A series of PBEsol calculations with VASP was used to identify the share of N replaced by C at which the mean nearest-neighbour distance of NbN (NiAs type) comes to 2.1930 Å, within 0.0020 Å. Calculations are available only at the following settings: 0, 33.3, 66.7, 83.3 and 100 %.

The first setting, 100 %, gives a value of 2.2235 Å. The first run used the extreme setting and returned a value that was too high. This left settings on a single side of it, of which 66.7 % was tried next. The result was 2.2113 Å.

The last step went in the right direction but not far enough, so the next run was made further on, at 33.3 %. It gives 2.2002 Å. Drawing a straight line through the two most recent runs gives an estimate of about 12 %. The nearest setting available is 0 %, which yields 2.1930 Å. This agrees with the target of 2.1930 Å within the tolerance, and the search ends after four runs.